**Selecting from crystals of space group P2_1/c that contain oxygen by density**

This search goes through 10 crystals of space group P2_1/c that contain oxygen to find a density of 10.1 g/cm³, within 0.3 g/cm³. One candidate is calculated at a time, using PET-OMat-S+D3(BJ) in UPET 0.3.1. For each candidate, the mean atomic mass is already available:

```
candidate  mean atomic mass (u)
TiO2                      26.62
InH3O3                    23.69
VOF3                      24.79
SnSiO4                    35.13
VTeO4                     40.42
MnC2O6                    19.44
HfO2                      70.16
ScH3O3                    13.71
K2Li3GaO4                 23.27
TaNO                      70.32
```

Among crystals of space group P2_1/c that contain oxygen, a higher mean atomic mass mostly goes with a higher density, according to earlier results. The search uses this as a guide.

MnC2O6 is calculated first. The result is 2.2 g/cm³. Since the value is too low, TaNO is chosen next for its higher mean atomic mass, 70.32 u. It gives 10.9 g/cm³. The last two results, on a straight line, point to a mean atomic mass of about 65.64 u. Among those left, HfO2 is closest with 70.16 u. Its result is 10.1 g/cm³. This crystal meets the target, which ends the search after three runs.